This search looks for the biaxial strain in the (001) plane that brings the density of Si2GeSnO8 (Cmm2) to 5.779 g/cm³ within 0.010 g/cm³. All runs use PBEsol in Quantum ESPRESSO. For now, the runs are limited to the settings -3, -2, -1 and 0 %.

At 0 %, the first result is 5.626 g/cm³.

Our value at this stage is too low, and stretching a crystal usually lowers its density. The next setting is therefore −1 %, with a result of 5.705 g/cm³.

A straight line through the last two runs reaches the target at about −1.9 %. The nearest available setting is −2 %, which gives 5.784 g/cm³.

Being within the tolerance, this result concludes the search.